# Reaching a target mean nearest-neighbour distance in Ba2CuO3 (Immm) by adjusting the biaxial strain in the (001) plane

For Ba2CuO3 (Immm), the aim is a mean nearest-neighbour distance of 2.2168 Å, within 0.0010 Å. The biaxial strain in the (001) plane is varied, and each setting is calculated with PET-OMat-S in UPET 0.3.1. The accessible settings are limited to 0, +1.2, +2.4 and +3.6 %.

The initial run is made at 0 % and gives 2.2218 Å. The opening run, at an outermost setting, returned a value above the target. All remaining candidates lie on one side of it. The search continues with +2.4 %, which gives 2.2069 Å.

A linear estimate based on the two most recent runs gives about +0.8 %. The nearest setting available is +1.2 %, and the result there is 2.2171 Å. With this value the target is reached within the tolerance. The search is complete.